### Step by step: choosing the share of Ni replaced by Pd for a wanted lattice parameter c in LaNi5 (P6/mmm)

For LaNi5 (P6/mmm), we looked for the share of Ni replaced by Pd at which the lattice parameter c was 4.3925 Å, give or take 0.0200 Å. We ran PBEsol in Quantum ESPRESSO 7.5 at one setting after another. We could only run calculations at 0, 20, 60, 80 and 100 %, so we limited the search to these settings.

The first run, at 80 %, gave 4.3461 Å.

Too low. One run did not tell us the direction, so we made a second one at 20 % and got 3.9832 Å.

Because the last step went the wrong way, we turned around and tried 100 %. The result was 4.4225 Å.

No available setting gave a value within the tolerance. The target of 4.3925 Å was between the results for 80 % and 100 %, and since these two were neighbours, there was nothing left to test between them. We recorded 100 % as the closest, with 4.4225 Å, and noted that a straight line between the two results crossed the target at about 92 %.